This problem asks for the biaxial strain in the (0001) plane that brings the density of RuBr3 (P6_3/mcm) to 5.208 g/cm³, within 0.020 g/cm³. Each run is a PBE+D3(BJ) calculation in GPAW. Only the settings -2.4, -1.2, 0, +1.2 and +2.4 % are available for the runs.

The initial calculation at 0 % yields 5.452 g/cm³. It is known that stretching a crystal usually lowers its density. As the value so far is too high, the next setting lies on the side this indicates, and the run at +1.2 % gives 5.336 g/cm³.

Taking the last two runs and assuming a straight line, the target is expected near +2.5 %. The nearest possible setting is +2.4 %, and it gives 5.221 g/cm³. The target is thus met within the tolerance, and the search concludes after three runs.